Using UPET 0.3.1 with PET-OMat-S, we go through 11 crystals that contain niobium, one at a time, to find a mean nearest-neighbour distance of 2.228 Å within 0.020 Å. For every candidate, the mean atomic mass is already known and listed here.

| candidate | structure | mean atomic mass (u) |
|---|---|---|
| TaNbSb2As2 | Cm | 111 |
| Nb4BP2N | P-3m1 | 57 |
| Nb2C | Fd-3m | 66 |
| Nb4Bi2SbAs | Pc | 123 |
| NbSi | Cmmm | 60 |
| Nb6PbS16 | Amm2 | 56 |
| TaNbAsP | Pmn2_1 | 95 |
| ZrHfNb2Si4 | Pmmm | 71 |
| NbCuRhRu | P4mm | 90 |
| Nb3Ru | Cmcm | 95 |
| ZrNb3N4 | R-3m | 53 |

In earlier results for crystals that contain niobium, mean atomic mass and mean nearest-neighbour distance mostly rise together: a higher mean atomic mass tends to mean a larger mean nearest-neighbour distance.

1. We start with Nb6PbS16, whose mean nearest-neighbour distance comes out as 2.391 Å.
2. With the result above the target, the next choice is ZrNb3N4, which has a lower mean atomic mass of 53 u. Its result is 2.239 Å.

That lies close enough to 2.228 Å, so this is the crystal the search was meant to find.